## Search over pressure for a wanted mean nearest-neighbour distance of Ga4Mo (Immm)

Here the pressure is varied until the calculated mean nearest-neighbour distance of Ga4Mo (Immm) lies within 0.01 Å of 2.40 Å. All runs use PBEsol in VASP. The available settings are 0, 2, 4 and 8 GPa, and runs at any other setting are not possible.

A first calculation at 0 GPa yields 2.44 Å.

It is known that pressure usually brings the atoms closer together. With the value so far too high, the workflow continues on the side this indicates and calculates 4 GPa, which yields 2.42 Å.

Following a straight line through the previous two runs, the target should lie near 8.0 GPa. The nearest setting that can be used is 8 GPa, and it yields 2.40 Å.

This meets the target within the allowed tolerance, and the search ends with three runs in total.